At what biaxial strain in the (0001) plane does the density of S (P3_221) come to 2.159 g/cm³, within 0.006 g/cm³? This is settled by calculations with VASP using r2SCAN+D4. Only the settings -0.75, 0, +0.75 and +1.5 % are accessible to the calculations, which restricts the comparison to these points.

Starting at 0 %, one obtains 2.205 g/cm³. The result so far was too high, and since stretching a crystal usually lowers its density, the next run used +1.5 %, which gave 2.143 g/cm³.

The values at 0 % and +1.5 % fall on either side of the target, which leads to a calculation at +0.75 % between them, with the result 2.173 g/cm³. The search ended without a suitable setting. The target of 2.159 g/cm³ lies between the results for +0.75 % and +1.5 %, which are neighbours among the available settings, but neither falls within the tolerance. The closer of the two is +0.75 %, with 2.173 g/cm³, and a straight line between the two results reaches the target at about +1.10 %.

Taken together, these calculations are summarized below in the order in which they were made.

| strain (%) | density (g/cm³) |
|---|---|
| 0 | 2.205 |
| 1.5 | 2.143 |
| 0.75 | 2.173 |